For TaNb3Se8 (P2/m), runs with PBEsol in the unnamed code search for the strain along [100] under uniaxial stress that brings the uniaxial stress to 1.1 GPa, within 0.1 GPa. Runs are possible only at -1.5, -0.75, +0.75 and +1.5 %.

A first calculation at +0.75 % returns 0.6 GPa.

So far the result is too low. Because more stretching needs more tensile stress, the search turns to +1.5 %. The run there gives 1.1 GPa.

The target of 1.1 GPa is met within the tolerance, and the search is complete after two runs.